Task: find the thickness of a film with (001) faces at which the mean nearest-neighbour distance of Co2SiGe (P2_1) reaches 2.283 Å, within 0.002 Å. Calculations use LDA in GPAW. We can run at 4.5, 8.9, 13.4 and 17.8 Å and at no other setting.

We begin at 13.4 Å and get 2.274 Å. The value is below target. To find the direction, we run at 17.8 Å. Result: 2.282 Å. This is within the tolerance. The search ends after two runs.